# Reaching a chosen volume per atom in GaIn3N4 (C2/m) by adjusting biaxial strain in the (001) plane

Our aim is to tune the biaxial strain in the (001) plane until the volume per atom of GaIn3N4 (C2/m) equals 11.755 Å³ within 0.020 Å³, with every step computed using PBEsol in VASP 6.6.1. A run is possible at each of -1.6, -0.8, 0, +0.8 and +1.6 %, and these are the only settings we can use.

The first run, at 0 %, gives 11.829 Å³. The result up to this point is too high. It is known that stretching a crystal usually gives it more volume, so the setting has to be shifted accordingly, and with -0.8 % the calculation gives 11.710 Å³. Between the neighbouring settings -0.8 % and 0 % the result passes the target of 11.755 Å³, but neither of them lands within the tolerance. The search therefore stops here, with -0.8 % as the closest setting at 11.710 Å³. Drawing a straight line between the two results, one would expect to hit the target at about -0.50 %.